Which of the crystals of three elements has the wanted longitudinal speed of sound

The target was a longitudinal speed of sound of 5.959 km/s, within 0.100 km/s. The candidates were 13 crystals of three elements. I calculated one at a time, with MACE-MPA-0 in MACE 0.3.16.

From earlier calculations, the candidates have the following volumes per atom.

| candidate | structure | volume per atom (Å³) |
|---|---|---|
| Pb6Se5S | C2/m | 29.7 |
| NbVN | P3m1 | 12.1 |
| HfAlNi6 | P4/mmm | 12.1 |
| In2Cd2O5 | P6_3/mmc | 15.3 |
| BaSrAl8 | C2/m | 22.9 |
| HfTiS4 | Pc | 18.6 |
| LiYCu4 | F-43m | 15.6 |
| W3Si4Ge2 | C2/m | 14.1 |
| CoPd3Si4 | Pm | 13.9 |
| Cd3AsP | Cmme | 25.8 |
| FeCo4Ni3 | P-4m2 | 11.1 |
| Zn2SnO4 | spinel | 12.0 |
| YNbO4 | P2_1 | 12.5 |

Earlier results for crystals of three elements show that those with a larger volume per atom mostly have a lower longitudinal speed of sound. I used that to pick the next candidate.

The first run was for In2Cd2O5. It gave a longitudinal speed of sound of 4.842 km/s. Too low. Next was FeCo4Ni3, with a smaller volume per atom of 11.1 Å³. The result was 6.157 km/s. A linear estimate from the last two results points to a volume per atom near 11.7 Å³. The closest remaining candidate is Zn2SnO4 (12.0 Å³). The result was 5.915 km/s. This one fits, so I stopped here.